For MoSiGe (I4mm), the biaxial strain in the (001) plane giving a volume per atom of 14.46 Å³ within 0.04 Å³ is located with PBEsol calculations in CP2K 2026.2. Computations were restricted to 0, +1, +2 and +3 %.

A first run at 0 % gives 14.36 Å³. The value so far is too low. Since stretching a crystal usually gives it more volume, the next setting is +1 %, which gives 14.58 Å³. No setting meets the tolerance. The target 14.46 Å³ lies between the results for the neighbouring settings 0 % and +1 %, and neither is close enough. The closest is 0 %, with 14.36 Å³. Linear interpolation reaches the target at about +0.5 %.